Among 10 sheets that contain chlorine, one is to be found whose electron affinity equals 6.1 eV within a tolerance of 0.1 eV. The candidates are calculated one after another, with rVV10 in the unnamed code.

Earlier calculations give the band gap of the candidates, which is tabulated below.

| candidate | form | band gap (eV) |
|---|---|---|
| CrClO | 2 layers | 0.784 |
| MnZnCl4 | single layer | 1.714 |
| CdNiCl4 | single layer | 1.440 |
| MgCl2 | 3 layers | 5.390 |
| TiGaCl6 | 2 layers | 0.303 |
| CoCl2 | 3 layers | 0.508 |
| MnNiBr2Cl2 | 2 layers | 0.220 |
| FeCl3 | 2 layers | 0.364 |
| CrCl3 | 2 layers | 1.790 |
| MnCl3 | single layer | 0.601 |

Among sheets that contain chlorine, a larger band gap has mostly been found to go with a smaller electron affinity. The choice of candidates is guided accordingly.

The first candidate is FeCl3, and its electron affinity is found to be 6.9 eV. As the result is too high, CdNiCl4 is taken next, its band gap of 1.440 eV being larger. The calculation gives 5.8 eV. A straight-line estimate gives a band gap of approximately 1.147 eV for the target. Of the candidates left, CrClO lies nearest, at 0.784 eV, and a value of 5.1 eV is found. The result for CrClO has moved away from the target, contrary to the rule of thumb, so the band gap is evidently not all that matters. The search is nevertheless continued. As the result is too low, CoCl2 is taken next, its band gap of 0.508 eV being smaller. The calculation gives 6.1 eV. The value of 6.1 eV for CoCl2 is close enough to the target, so no further candidates are calculated.